## Finding the biaxial strain in the (110) plane at which AlBN2 (P-4m2) reaches a given mean nearest-neighbour distance

The question was which biaxial strain in the (110) plane gave AlBN2 (P-4m2) a mean nearest-neighbour distance of 1.707 Å, within 0.001 Å. It was answered with calculations using r2SCAN in VASP. Only the settings -2, -1, 0, +1 and +2 % were available for the runs.

Starting at -1 %, the calculated value was 1.690 Å. Because stretching a crystal usually moves its atoms apart, a result that was too low indicated which side to search next. The workflow ran +1 % and obtained 1.702 Å.

From the last two runs, a linear estimate placed the target near +1.8 %. The nearest available setting, +2 %, gave 1.708 Å. The result lay close enough to the target of 1.707 Å, so the search stopped here.